For FeAs2 (Pnnm), we look for the pressure that gives a maximum zone-centre phonon frequency without LO shift of 407.01 cm⁻¹ within 3.00 cm⁻¹. Each run is a calculation with PBEsol in VASP. Runs are available at 0, 5, 10 and 20 GPa and at no other settings.

Starting at 0 GPa, the value comes out as 341.90 cm⁻¹. An extreme setting was tried first. Its result falls short of the target, which leaves settings on one side only. Next: 10 GPa, with 377.54 cm⁻¹. A linear estimate from the last two runs places the target near 18.3 GPa. We therefore run at 20 GPa, the closest setting available, and obtain 407.31 cm⁻¹. Since this is within the tolerance, the search is complete.